The task is to find, among 12 crystals that contain barium, one with an effective hole mass of 3.470 mₑ, to within 0.100 mₑ. Each candidate is calculated separately with PBEsol in Quantum ESPRESSO. The table below lists the minimum direct gap of each candidate, taken from earlier calculations.

```
candidate             minimum direct gap (eV)
BaSrCdP2 (Cmc2_1)                         0.9
BaZrAl2O6 (P2_1/c)                        4.0
BaSnO2 (P2_1/c)                           1.5
BaAlGaO3F2 (P-62c)                        4.1
BaTe (rock salt)                          1.8
Ba2PbO4 (Pbam)                            1.6
Ba3Y2O5F2 (I4/mmm)                        3.7
BaAlInO4 (R3m)                            2.2
BaMo2Se2O11 (Cmc2_1)                      2.5
Ba2ZnWO6 (Fm-3m)                          3.1
BaCaMg4As4 (P2/m)                         1.1
Ba2PI (R-3m)                              1.1
```

For crystals that contain barium, previous results suggest a simple guide: where the minimum direct gap is larger, the effective hole mass is mostly larger as well. The candidates are picked with this in mind.

We begin with BaMo2Se2O11. Its effective hole mass comes out as 3.744 mₑ. That is too high, so the next candidate has a smaller minimum direct gap: BaAlInO4, with 2.2 eV. It gives 3.429 mₑ. This is close enough to 3.470 mₑ, so this crystal is the answer to the search.